We search 9 crystals that contain mercury for a band gap of 1.51 eV. The tolerance is 0.09 eV. Candidates are calculated one after the other with r2SCAN+D3(BJ) in GPAW. For each candidate, the mean nearest-neighbour distance is known from earlier calculations. The values are as follows.

| candidate | mean nearest-neighbour distance (Å) |
|---|---|
| Ga2HgSe4 (I-4) | 2.45 |
| Ga2HgS4 (I-4) | 2.33 |
| HgCl (I4/mmm) | 2.47 |
| HgS (zinc blende) | 2.56 |
| ZnHgSe2 (P6_3mc) | 2.49 |
| HgCl (CsCl type) | 3.10 |
| LiMg2Hg (Heusler) | 2.89 |
| Hg2TeSe (P3m1) | 2.71 |
| Ga2HgTe4 (I-4) | 2.65 |

Earlier results for crystals that contain mercury show that a larger mean nearest-neighbour distance mostly goes with a smaller band gap. This guides the choice.

First, HgCl (CsCl type): the band gap is 0.00 eV. Since this is too low, a crystal with a smaller mean nearest-neighbour distance is taken next: Hg2TeSe, with a mean nearest-neighbour distance of 2.71 Å, which gives 0.00 eV. Below the target, the search moves to a smaller mean nearest-neighbour distance and takes Ga2HgS4 (2.33 Å). This gives 2.14 eV. Linear estimate: a mean nearest-neighbour distance of about 2.44 Å. Nearest remaining candidate: Ga2HgSe4, at 2.45 Å. Result: 1.48 eV. This crystal is the one sought, and the search stops.